We seek the biaxial strain in the (001) plane at which Ta5Si3 (I4/mcm) has a mean nearest-neighbour distance of 2.5685 Å, within 0.0020 Å. The answer comes from r2SCAN calculations in VASP. We can compute results at -1.6, -0.8, 0, +0.8 and +1.6 %, and at no other setting.

The search begins at 0 %, with a result of 2.5580 Å. The value so far is too low. It is known that stretching a crystal usually moves its atoms apart. The next run therefore used +0.8 % and gave 2.5686 Å.

This matches the target within the tolerance, so the search ends after two runs. An interpolation between the runs gives about +0.792 % for exactly 2.5685 Å.